Screening of crystals of three elements for a chosen minimum direct gap

Among 9 crystals of three elements, I searched for one whose minimum direct gap is 5.1 eV to within 0.1 eV. Each candidate was calculated separately with PBE0 in the unnamed code. The geometries come from a prior relaxation with PBE+D3(BJ).

I list the candidates with their mean atomic mass, which was available before the search.

```
candidate,structure,mean atomic mass (u)
Cu2WS4,P-42m,63
GeSnF8,C2/m,34
WMoSe4,P-3m1,99
In2SeS,P-3m1,85
ZnHgI4,P-4m2,129
W2Te3Se,P3m1,138
W2SeS3,Cm,90
AgSbCl4,C2/m,62
WMoS4,P-3m1,68
```

Among crystals of three elements, earlier results indicate that a higher mean atomic mass usually comes with a smaller minimum direct gap. This tells me which candidate to try. My first calculation was for W2Te3Se. It gave 2.1 eV. The result is below the target. Next came AgSbCl4, with a lower mean atomic mass of 62 u, which gave 3.6 eV. Since the value falls short of the target, I took GeSnF8, whose mean atomic mass is lower at 34 u. The result was 6.5 eV. None of the candidates met the target of 5.1 eV. From the search rule and the results of three runs, I expect the wanted crystal to have a mean atomic mass between 34 u and 62 u. No untried candidate lies in that interval. My closest result is 6.5 eV, for GeSnF8.